ZnCdSi2O6 (Cm): in-plane stress as a function of biaxial strain in the (010) plane

This entry seeks the biaxial strain in the (010) plane at which ZnCdSi2O6 (Cm) has an in-plane stress of -6.63 GPa. A deviation of 0.60 GPa is accepted. The runs use PBEsol in VASP 6.6.1. The permitted settings are -1.5, -0.75, +0.75 and +1.5 %. Runs at other settings are not possible.

At +1.5 % the result is 5.58 GPa. The result up to now is too high. The relevant fact is that more stretching needs more tensile stress. This points toward -0.75 %. At -0.75 % the value is -3.13 GPa.

By a linear estimate, the target lies near -1.65 %. The next run uses -1.5 %, which is nearest. It gives -6.47 GPa. This is close enough to the target. No further runs are needed.